Problem: determine the biaxial strain in the plane normal to [001] that gives SiO2 (P3_221) a band gap of 5.73 eV ± 0.01 eV. Method: PBE, as run in the unnamed code. Runs can be carried out at -3, -2.25, -1.5, -0.75 and 0 %, and at no other setting.

The search starts at 0 %. The result there is 5.68 eV.
An extreme setting was used first, and the value it produced is below the target. Because no setting lies further out, the search proceeds inward to −1.5 %, which gives 5.75 eV.
A linear estimate gives about −1.07 %. The next run uses the nearest available setting, −0.75 %, and yields 5.72 eV.
Since this value is within the tolerance, no further run is needed. In total, the search took three runs.